Calculations with PBE in SIESTA 5.4.2 were used to find the strain along [11-20] under uniaxial stress giving WP (WC type) a transverse strain of 0.291 %, within 0.050 %. No runs were possible between or beyond the listed settings, which were -2, -1, +1 and +2 %.

A first run at +2 % gave -0.528 %. The value so far was too low. Since a crystal that is stretched in one direction usually shrinks across it, the next run used -1 %, which gave 0.262 %. That met the target of 0.291 % within the tolerance, so the search stopped.